## Biaxial strain in the (0001) plane needed for the target density of MgZn2O3 (P3m1)

Using PBE in VASP, we search for the biaxial strain in the (0001) plane at which the density of MgZn2O3 (P3m1) equals 4.50 g/cm³ within 0.01 g/cm³. Runs are possible only at -1.5, 0, +1.5 and +3 %.

The first run, at -1.5 %, gives 4.63 g/cm³.

So far the result is too high, and stretching a crystal usually lowers its density. The search therefore moves to 0 %, giving 4.56 g/cm³.

A straight line through the last two runs reaches the target at about +1.3 %. The nearest available setting, +1.5 %, gives 4.50 g/cm³.

This is close enough to the target, and the search ends after three runs.